# Search over strain along [010] under uniaxial stress for a given density of Ta2NbCN2 (Pm)

The question is at which strain along [010] under uniaxial stress the density of Ta2NbCN2 (Pm) comes to 11.66 g/cm³, within 0.01 g/cm³. The runs use MACE-MPA-0 in MACE. The available settings are 0, +0.75, +1.5 and +2.25 %. No other setting can be run.

At 0 %, the first run gives 11.73 g/cm³. The value is too high. We know that stretching a crystal usually lowers its density. So we move to +1.5 %. The result is 11.66 g/cm³. The result is close enough to the target. No further run is needed.